Which of 12 crystals of space group C2/m that contain sulfur has a minimum direct gap of 2.52 eV, within 0.08 eV? The minimum direct gap is calculated with PBEsol in the unnamed plane-wave code, one candidate at a time.

Earlier calculations give the formation energy of all candidates. They are collected in the following table.

```
candidate,formation energy (eV/atom)
GaInS3,-0.5341
Sc2S3,-1.9293
CsAg3S2,-0.4225
Mg6Se5S,-1.2967
SnCS4,0.1014
Mg5SeS4,-1.4440
Ca5SeS4,-2.1857
CsNa3S2,-1.0291
BaW2S6,-0.8812
Y2Si2S7,-1.2003
Cd4PbS5,-0.5636
YS2,-1.8221
```

Among crystals of space group C2/m that contain sulfur, earlier results indicate that a higher formation energy mostly goes with a smaller minimum direct gap. The choice of candidates was guided by this. The search begins with CsNa3S2, which gives 1.96 eV. The value falls short of the target. A lower formation energy is chosen, that of Mg5SeS4 (-1.4440 eV/atom), giving 2.49 eV. This matches the target within the tolerance, and the search ends with this crystal.